At what share of Cd replaced by Zn is the density of Cd8TeSe3S4 (Pm) 5.183 g/cm³, to within 0.020 g/cm³? We find out with PET-OMAD-S calculations in UPET 0.3.1. Runs are possible only at 0, 12.5, 50, 87.5 and 100 %.

We start at 0 % and get 5.339 g/cm³. The first run uses the setting at one end of the range and gives a value that is too high. Only settings on one side remain, so 12.5 % comes next. It gives 5.303 g/cm³. The last two runs, joined by a straight line, point to about 54 %. The next run, at 50 %, the nearest available setting, gives 5.183 g/cm³. This lies within the tolerance, so the search ends after three runs.